I searched 9 crystals of space group F-43m for a degree of spin polarisation near the Fermi level of 100 %, with a tolerance of 1 %, calculating one candidate at a time with revTPSS in VASP 6.6.1. The crystal structures come from a prior PBEsol relaxation.

The mean atomic mass is already known for every candidate, as listed below.

| candidate | mean atomic mass (u) |
|---|---|
| MnNiPdGe | 73 |
| MnNiRhGe | 72 |
| NaLaTaFeO6 | 49 |
| MnInNiPt | 106 |
| MnInNiIr | 105 |
| MnCoNiGe | 61 |
| MnInNiAu | 106 |
| Fe2NiSi | 50 |
| MnInNiPd | 84 |

For crystals of space group F-43m, earlier results show that those with a higher mean atomic mass mostly have a lower degree of spin polarisation near the Fermi level, so I used that to guide the choice.

The first run, on MnInNiPt, gives 30 %.

That is too low. The next candidate has a lower mean atomic mass. It is NaLaTaFeO6, at 49 u, and it gives 100 %.

So this is the crystal I was looking for.